## A target maximum zone-centre phonon frequency without LO shift among crystals that contain gallium

This workflow searches 12 crystals that contain gallium for one whose maximum zone-centre phonon frequency without LO shift equals 182 cm⁻¹ to within 20 cm⁻¹, calculating candidates one after another with SevenNet-l3i5 in SevenNet.

The table below lists the mean nearest-neighbour distance of each candidate, as known from earlier calculations.

\begin{tabular}{lrr}
\hline
candidate & structure & mean nearest-neighbour distance (Å) \\
\hline
YAlGa2N4 & R3m & 2.1517 \\
Y2AlGaO6 & P-6m2 & 1.9799 \\
GaCdSbSe & R3m & 2.6014 \\
YGaSi & P-62m & 2.6516 \\
Sc2GaInO6 & R3 & 2.0432 \\
Ga4AsP3 & Amm2 & 2.3916 \\
AlGaCu2O4 & P-3m1 & 1.8969 \\
Al2Ga4As3N3 & P3m1 & 2.1401 \\
Al2GaInP4 & R3m & 2.3977 \\
GaInS3 & C2/m & 2.4358 \\
GaInS2 & I222 & 2.5644 \\
Al3GaS6 & R-3 & 2.3938 \\
\hline
\end{tabular}

In earlier results for crystals that contain gallium, crystals whose mean nearest-neighbour distance is larger mostly have a maximum zone-centre phonon frequency without LO shift that is lower, which serves as a guide for the selection. For Sc2GaInO6, the first crystal calculated, the maximum zone-centre phonon frequency without LO shift is 612 cm⁻¹. Since the result lies above the target, a crystal with a larger mean nearest-neighbour distance is taken next: GaCdSbSe, at 2.6014 Å, which gives 195 cm⁻¹. With this value the crystal meets the requirement, and no further candidates need to be calculated.